The task is to find which of 9 crystals that contain tungsten has a formation energy of -1.72 eV/atom, within 0.09 eV/atom. We calculate the formation energy one candidate at a time with MS2 in GPAW 26.7.0. The following table gives the mean nearest-neighbour distance of the candidates, taken from earlier calculations.

```
candidate,mean nearest-neighbour distance (Å)
WMo (CsCl type),2.723
NaTiAgWO6 (R3),1.965
FeW (CsCl type),2.589
TiAg2WO6 (R3),1.970
TaW (R-3m),2.759
TaW (Cmmm),2.765
TiAl2W (Cmmm),2.741
Na2TiWO6 (R3),1.962
WS (WC type),2.483
```

Among crystals that contain tungsten, those with a larger mean nearest-neighbour distance mostly have a higher formation energy, according to earlier results. We use this to choose the next candidate.

We start with FeW, which gives 0.09 eV/atom. The result exceeds the target. We move to a smaller mean nearest-neighbour distance and take TiAg2WO6 (1.970 Å), which yields -1.72 eV/atom. This crystal satisfies the target of -1.72 eV/atom within the tolerance, and the search closes after two runs.